This entry records a search among 10 crystals that contain cobalt for one with a longitudinal speed of sound of 4.51 km/s, within 0.09 km/s. Candidates are calculated one after another with SevenNet-l3i5, using SevenNet. The volume per atom of each candidate, known from earlier calculations, is listed below.

| candidate | volume per atom (Å³) |
|---|---|
| MnCoNiPd (Pmmm) | 12.7 |
| CoNi2RuB4 (Pm) | 8.6 |
| FeCo12Ir (R-3) | 11.2 |
| CoNiPt2 (I-4m2) | 13.5 |
| Co2AgIr (Pmmm) | 13.7 |
| TiCoSi (half-Heusler) | 14.2 |
| Fe2Co3Pt3 (P4mm) | 12.8 |
| Co3Pd (Imm2) | 12.3 |
| MnFeCo2Ni2Pd2 (Pmmm) | 12.4 |
| CoPt3Ge4 (Pm) | 15.9 |

The choice is guided by earlier results for crystals that contain cobalt: in these, the longitudinal speed of sound is mostly lower where the volume per atom is larger. Starting with Fe2Co3Pt3, the result is 4.77 km/s. The value is above the target. The next candidate has a larger volume per atom: Co2AgIr, at 13.7 Å³, which gives 4.56 km/s. The search is complete after two runs, as this is the crystal sought.